## Which thickness of a film with (11-20) faces gives MgZnHgTe3 (P3m1) the wanted band gap

To find the thickness of a film with (11-20) faces at which the band gap of MgZnHgTe3 (P3m1) is 1.612 eV, within 0.040 eV, I ran a series of calculations with r2SCAN in the unnamed plane-wave code. Bear in mind that the calculations can be set up at 4.5, 6.7, 9 and 11.2 Å and at no other settings.

I started at 9 Å and got 1.767 eV. This was above the target, but with only one run I could not tell which direction to take, so I tried 6.7 Å next and got 1.860 eV. Since the last step made things worse, I went to 11.2 Å on the other side instead, where the result was 1.585 eV. Since this lies within the tolerance, the search was complete after three runs.